**Volume per atom of crystals of space group Cm and selection of a candidate**

For 15 crystals of space group Cm, the task is to find one whose volume per atom equals 24.2 Å³ within 0.8 Å³, by calculating the volume per atom of single candidates in VASP with r2SCAN.

Known values of the mean atomic mass for all candidates are given in the following table.

| candidate | mean atomic mass (u) |
|---|---|
| Y3AlGaIn3N8 | 51 |
| Al3SbAsP | 51 |
| Ti2NbVO8 | 31 |
| Ga6AsN5 | 47 |
| SnPb2Te2S | 137 |
| Si2Ge7Sn3 | 77 |
| Mg5TeSeS3 | 42 |
| Zn4Hg4Se3S5 | 91 |
| MgZn2CdS4 | 49 |
| MnGeSb2TeSe4 | 91 |
| Al3Ga4P3N4 | 36 |
| HfCrCN | 64 |
| Ca4I5Br3 | 86 |
| Mg2Ge2Te3S3 | 67 |
| Al5Cu4Au | 59 |

The choice of candidates is guided by earlier results for crystals of space group Cm, in which a higher mean atomic mass mostly goes with a larger volume per atom. Y3AlGaIn3N8 was calculated first and yielded 12.6 Å³. As the last result is too low, Zn4Hg4Se3S5, with a higher mean atomic mass (91 u), was calculated next and gave 23.8 Å³. With this result inside the tolerance, the search among the crystals was concluded after two runs.